I looked for the pressure that brings the effective hole mass of H3C3S (P2_1/c) to 0.583 mₑ, within 0.010 mₑ, using SCAN in VASP. For the geometries, I used structures that had already been relaxed with r2SCAN+D3(BJ), a different method. Runs are limited to 0, 2, 4, 6 and 8 GPa, and no other settings are available.

The first setting tried is 4 GPa, which gives 0.631 mₑ. Too high. With only one point it isn't clear which way to move, so I tried 8 GPa next and got 0.543 mₑ.

A straight line through the last two runs hits the target at about 6.2 GPa. The nearest setting available is 6 GPa, which gives 0.580 mₑ. That sits within the tolerance of the target, so no further runs are needed. Total: three runs.